Selecting from crystals of four elements by formation energy

Among 11 crystals of four elements, we look for a formation energy of −3.047 eV/atom, allowing a tolerance of 0.100 eV/atom. The formation energy is computed with PBE in VASP 6.6.1, one candidate at a time. The table below lists the mean nearest-neighbour distance of the candidates, as obtained in earlier calculations.

```
candidate     structure  mean nearest-neighbour distance (Å)
GeSnSb4S8            Cm                               2.5242
ZrHfSi2O8            P1                               1.7083
Zn3Cd3Se2C2        Cmm2                               2.2917
MgZn2CdSe4        P-42m                               2.5332
Fe3Co4Ni2Si3      P-3m1                               2.4146
CoPdRu2Si8         R-3m                               2.3910
Sr2TiSnO6          I4/m                               2.1172
NbCu2SbO6           R-3                               2.0011
Ca3BiPO7           I4mm                               1.9823
Zr4Ti3TaSi8          Pm                               2.5464
SiGeSn2O8            P3                               1.7333
```

Earlier results for crystals of four elements show that those with a larger mean nearest-neighbour distance mostly have a higher formation energy. This tendency guides the choice among the candidates.

Starting with MgZn2CdSe4, we obtain a formation energy of −0.809 eV/atom.

Because this is too high, the search moves to Ca3BiPO7, a crystal with a smaller mean nearest-neighbour distance of 1.9823 Å. Its result is −2.093 eV/atom.

The result lies above the target. Moving to a smaller mean nearest-neighbour distance, we calculate ZrHfSi2O8 (mean nearest-neighbour distance 1.7083 Å) and find −3.060 eV/atom.

The search thus ends with this crystal, which meets the target within the tolerance.